It is asked which of 9 films that contain tin has an ionisation energy of 4.21 eV, within 0.10 eV. The ionisation energy is calculated with RPBE in GPAW 26.7.0 for one candidate at a time. Relaxation of the crystal structures had been carried out with PBE before the present calculations were made. From earlier calculations, the band gap is known for each of the candidates. The table below gives these values.

| candidate | crystal structure | film | band gap (eV) |
|---|---|---|---|
| ZrSnSe4(110) | Imma | 10.9 Å | 0.6 |
| SnSiO4(010) | Cmmm | 6.5 Å | 1.6 |
| SnPbTe2(110) | P4/mmm | 16.2 Å | 0.4 |
| ZnSnO3(100) | C2/m | 18.9 Å | 0.7 |
| SiGeSn2(11-20) | R3m | 6.5 Å, H-capped | 1.2 |
| Ge2Sn2Te3Se(010) | Cm | 10.8 Å | 0.7 |
| SiSn(0001) | P-6m2 | 21.1 Å, H-capped | 0.3 |
| SiSnC2(11-20) | P6_3mc | 6.7 Å | 0.6 |
| GeSnO4(100) | Cmmm | 6.5 Å | 1.1 |

For films that contain tin, a larger band gap has mostly been found to go with a higher ionisation energy in earlier results, and the choice of the next candidate is guided accordingly.

1. For the first candidate, SnSiO4(010), the calculation gives 7.37 eV.
2. A crystal with a smaller band gap is needed because the last value is too high. The choice falls on Ge2Sn2Te3Se(010) (band gap 0.7 eV), which gives 4.45 eV.
3. Since the value exceeds the target, a candidate with a smaller band gap is chosen, namely ZrSnSe4(110) (0.6 eV). The calculation yields 5.67 eV.
4. The calculation for ZrSnSe4(110) leads away from the target, contrary to the rule of thumb. Other factors besides the band gap must be involved, and the search is resumed. To lower the result, a crystal with a smaller band gap is required, and SiSn(0001), with 0.3 eV, is selected. It gives 4.21 eV.

With this, the crystal that was sought has been found.